The density of GaP (zinc blende) as a function of biaxial strain in the (111) plane

The question taken up next concerns GaP (zinc blende): which biaxial strain in the (111) plane gives it a density of 4.35 g/cm³, to within 0.01 g/cm³? It is settled by calculations with PBEsol in Quantum ESPRESSO. Calculations are available at -3, -2, -1 and 0 % and at no other settings.

A first calculation is made at 0 % and returns 4.16 g/cm³.

With the current result too low, the next step follows from the fact that stretching a crystal usually lowers its density. That step is −1 %, and its value is 4.22 g/cm³.

The linear estimate from the last two runs is about −3.2 %, and the nearest available setting, −3 %, yields 4.36 g/cm³.

Here the result agrees with the target of 4.35 g/cm³ to within the tolerance, and the search closes after three runs.